### Setting the pressure for a target Fermi velocity in AlNi (CsCl type)

Calculations with PBE+D2 in Quantum ESPRESSO are used to find the pressure at which the Fermi velocity of AlNi (CsCl type) comes to 7.67 ×10⁵ m/s, within 0.01 ×10⁵ m/s. The available runs cover 0, 4, 8 and 12 GPa and nothing in between.

Starting from 0 GPa, the calculation gives 7.40 ×10⁵ m/s. The search began at one boundary of the settings, where the value proved too low. Moving to the only side left, it tries 8 GPa and finds 7.58 ×10⁵ m/s. A linear estimate based on the last two runs lands at about 12.0 GPa, so the next run uses 12 GPa, the nearest available setting. It gives 7.66 ×10⁵ m/s. With 7.66 ×10⁵ m/s at 12 GPa, the target is reached, after three runs.